## Target density among crystals that contain oxygen

Goal: a density of 4.55 g/cm³, within 0.20 g/cm³, among 12 crystals that contain oxygen. One candidate per run, calculated with SevenNet-0 in SevenNet.

The mean atomic mass of each candidate is already known:

| candidate | mean atomic mass (u) |
|---|---|
| Y2Si3P4O3 (P-42_1m) | 36.16 |
| SnO2 (P6_222) | 50.24 |
| SnC3O8 (C2) | 23.56 |
| La4InCuO8 (C2/m) | 61.57 |
| SnSiO4 (R-3m) | 35.13 |
| Sr2HfSnO6 (P4/m) | 56.84 |
| CaMgO2 (P4/mmm) | 24.10 |
| LiHf2BiO6 (R3) | 66.89 |
| RbZnCO3F (P-6m2) | 32.84 |
| Ca2GaAuO4 (P4/mmm) | 51.36 |
| Ti2GeO6 (C2) | 29.37 |
| Ga2CO (P3m1) | 41.86 |

Among crystals that contain oxygen, earlier results show that a higher mean atomic mass mostly goes with a higher density. This guides the choice of candidates. Run 1: LiHf2BiO6, giving 8.43 g/cm³. Too high. A candidate with a lower mean atomic mass is next, Y2Si3P4O3 (36.16 u), which gives 3.26 g/cm³. The linear estimate from the last two results is a mean atomic mass of about 43.83 u. The closest candidate left is Ga2CO, at 41.86 u, which gives 5.45 g/cm³. The search ended without a match. Based on the results so far and the search rule, the wanted crystal should have a mean atomic mass between 36.16 u and 41.86 u, but no untried candidate falls in that range. The closest result was that of Ga2CO, at 5.45 g/cm³.